Among 9 crystals of space group C2/m, we look for one with a volume per atom within 0.600 Å³ of 13.581 Å³. Calculations with PBE in Quantum ESPRESSO are run for one candidate at a time.

Each candidate's mean atomic mass is already available, as the table shows.

```
candidate  mean atomic mass (u)
In4PClO4                   59.0
ZrTi5N6                    34.6
In2O3                      55.5
Ga2Pt3Sb2                 138.3
Pb4TeS3                   131.6
K4AgAuBi2                 109.9
LaPb2PS6                   77.7
GaBiO3                     65.3
TlBiSeS                   131.1
```

In crystals of space group C2/m, as earlier results show, the volume per atom is mostly larger where the mean atomic mass is higher. This points to which candidate to take.

For the first candidate, K4AgAuBi2, the calculation gives 36.655 Å³.

The result is above the target. We therefore turn to a crystal with a lower mean atomic mass, namely In2O3 (55.5 u), and obtain 13.664 Å³.

Since this result lies within the tolerance, this crystal is the one sought.